## Finding a crystal of the required maximum zone-centre phonon frequency without LO shift among crystals of space group P3m1 that contain tin

The question is which of 12 crystals of space group P3m1 that contain tin has a maximum zone-centre phonon frequency without LO shift of 356.10 cm⁻¹, to within 30.00 cm⁻¹. The maximum zone-centre phonon frequency without LO shift is calculated for one candidate at a time with SevenNet-0 in SevenNet 0.13.0.

The mean atomic mass is available for all the candidates, as follows.

```
candidate   mean atomic mass (u)
Si5Ge2SnC4                    38
ZrHfSnS6                      65
ZnSnO2                        54
Si2GeSn                       62
HfSiSn2O8                     48
MgZn2Sn3O6                    51
Si7Ge4SnC4                    41
ZrHfSnSe6                     96
EuSnAsN                       90
ZrHfSnO6                      54
MgCd2SnO4                     54
Ni4Cu5Sn3                     76
```

Among crystals of space group P3m1 that contain tin, a higher mean atomic mass has mostly gone with a lower maximum zone-centre phonon frequency without LO shift in earlier results. The search uses this as a guide.

The first candidate is ZrHfSnO6, and its maximum zone-centre phonon frequency without LO shift comes out as 563.04 cm⁻¹. Too high. Moving to a higher mean atomic mass, we try ZrHfSnS6 (65 u), which gives 278.77 cm⁻¹. On a straight line through the last two results, the target would lie at a mean atomic mass of roughly 62 u. Among the remaining candidates Si2GeSn comes closest, with 62 u. It gives 344.49 cm⁻¹. This is the crystal we were looking for, so the search stops here.